### Screening crystals that contain tantalum for a target density of states near the Fermi level

Out of 10 crystals that contain tantalum, we want the one with a density of states near the Fermi level of 0.68 states/eV per atom, within 0.03 states/eV per atom. Calculations use WC in ABINIT and treat one candidate at a time. Keep in mind that the geometries come from a PBEsol relaxation carried out beforehand.

Below is the mean atomic mass of each candidate, known before the search starts.

| candidate | structure | mean atomic mass (u) |
|---|---|---|
| TaIrWMo | F-43m | 163.24 |
| Li3TaTe4 | Pm-3m | 89.02 |
| TaAlCo2 | P4/mmm | 81.45 |
| TaVSe5 | I4mm | 89.54 |
| Ti3TaSi3Ge | Pm | 60.18 |
| TaRhWMo | F-43m | 140.91 |
| TaB2 | P6/mmm | 67.52 |
| TaRuWMo | F-43m | 140.45 |
| ScTaCO | P-6m2 | 63.48 |
| ScTaGeO | P-6m2 | 78.63 |

For crystals that contain tantalum, earlier results suggest a simple rule: a higher mean atomic mass usually means a higher density of states near the Fermi level. We let this rule steer the search.

The first candidate is ScTaCO, and its density of states near the Fermi level comes out as 0.15 states/eV per atom.

As the value falls short of the target, the next candidate is chosen with a higher mean atomic mass. This is TaRuWMo (140.45 u), which yields 0.77 states/eV per atom.

The value exceeds the target, so TaVSe5, with a lower mean atomic mass of 89.54 u, comes next and gives 0.66 states/eV per atom.

So this is the crystal we were looking for.